**Finding a crystal with a set formation energy among crystals of space group Pm**

Among 12 crystals of space group Pm, we looked for a formation energy of -1.2614 eV/atom to within 0.0600 eV/atom, calculating one candidate at a time with PBEsol in VASP.

Each candidate's mean nearest-neighbour distance had been calculated earlier. These values are given below.

```
candidate       mean nearest-neighbour distance (Å)
Zn2Hg2Te3S                                     2.57
Co3PtGe4                                       2.35
Al4GaIn5P10                                    2.41
HgZnTe2                                        2.65
Mg2Zn4Ga3InO12                                 1.96
HfTiMo2N2                                      2.10
InSbTe2S                                       2.75
ScAl2GaN4                                      1.92
CoNi5PdIrSi8                                   2.28
Ta4NbMo3C4                                     2.13
Si2SnCO8                                       1.62
In3Ag5                                         2.86
```

Earlier results had shown that, for crystals of space group Pm, the mean nearest-neighbour distance and formation energy mostly rise together, a larger mean nearest-neighbour distance going with a higher formation energy. This informed the choice.

For Ta4NbMo3C4, the first candidate, the result was -0.4648 eV/atom.

Since the result was too high, we chose Si2SnCO8, with a smaller mean nearest-neighbour distance (1.62 Å). Its result was -1.6591 eV/atom.

From a linear estimate through the last two results, the target lay near a mean nearest-neighbour distance of 1.79 Å. Of the candidates left, ScAl2GaN4 came closest with 1.92 Å. It gave -1.2909 eV/atom.

This was the crystal we were looking for, so the search ended after three runs.